Which of the films with (100) faces has the ionisation energy we want

Among 12 films with (100) faces, which one has an ionisation energy of 5.8 eV, within 0.1 eV? We calculate the ionisation energy one candidate at a time with r2SCAN in the unnamed code. From earlier calculations we already know the band gap of each candidate, which is listed here:

| candidate | crystal structure | film | band gap (eV) |
|---|---|---|---|
| Ga2InAs3(100) | I-4m2 | 8.3 Å | 1.230 |
| Mg2InCuS4(100) | I-42m | 5.6 Å | 1.215 |
| BaCdPF(100) | P4/nmm | 13.1 Å | 1.427 |
| ZrHf3O8(100) | Cmmm | 6.8 Å | 4.561 |
| HgCdSe2(100) | Pmn2_1 | 11.0 Å | 1.264 |
| Zn2CdTe3(100) | I-4m2 | 6.6 Å | 1.877 |
| Ga6Sb2AsP3(100) | C2 | 18.4 Å | 0.996 |
| Sr2ZrSnO6(100) | P4/mbm | 11.6 Å | 2.961 |
| GaAg2BS4(100) | I-4 | 5.5 Å | 1.860 |
| Ca2SnO4(100) | Pbam | 14.3 Å | 2.221 |
| SnO2(100) | rutile | 12.1 Å | 2.129 |
| HfGeO4(100) | Cmmm | 9.9 Å | 1.228 |

We lean on earlier results for films with (100) faces here, which show that those with a larger band gap mostly also have a higher ionisation energy.

1. The first calculation is for SnO2(100), and the result is 8.4 eV.
2. The result is too high, so a crystal with a smaller band gap comes next: Ga6Sb2AsP3(100), with a band gap of 0.996 eV. It gives 5.0 eV.
3. Drawing a straight line through the last two points, the target should sit near a band gap of 1.263 eV. The closest remaining candidate is HgCdSe2(100), at 1.264 eV, which gives 5.8 eV.

That settles it: this crystal is the one we were looking for.